Using LAK in VASP 6.6.1, I went through 12 crystals that contain germanium one at a time to find one with a net spin moment per atom of 0.400 μB, allowing 0.040 μB. All structures had been relaxed with PBEsol first, and the calculations here were done on those.

For each candidate, the density of states near the Fermi level from earlier calculations is shown in the table.

| candidate | structure | DOS within 0.2 eV of the Fermi level (states/eV per atom) |
|---|---|---|
| CoPdGe | P4/nmm | 0.42 |
| FeRhGe | P-62m | 0.49 |
| Co2Ni2SiGe | P3m1 | 0.45 |
| NbMnGe | P-62m | 0.49 |
| Co4NiGe | P-6m2 | 0.89 |
| AlFe3Ge | Pm-3m | 0.78 |
| VNiSiGe | Pmn2_1 | 0.30 |
| Co4PtGe | P-6m2 | 0.87 |
| MnRh2Ge | Heusler | 0.25 |
| Co2Ru2Si3Ge | Pm | 0.41 |
| VGeSnC | P3m1 | 0.43 |
| MnFe2CoGe2 | P3m1 | 0.55 |

I relied on a trend seen in earlier results for crystals that contain germanium: a higher density of states near the Fermi level mostly came with a larger net spin moment per atom. My first pick was AlFe3Ge, with a result of 1.321 μB. The result was above the target, so the next candidate needed a lower density of states near the Fermi level. I chose Co2Ru2Si3Ge (0.41 states/eV per atom), which gave 0.254 μB. From a linear estimate based on the last two results, the target corresponded to a density of states near the Fermi level of roughly 0.46 states/eV per atom. The closest remaining candidate was Co2Ni2SiGe, at 0.45 states/eV per atom, which gave 0.416 μB. Since that was close enough to 0.400 μB, this crystal was the one sought.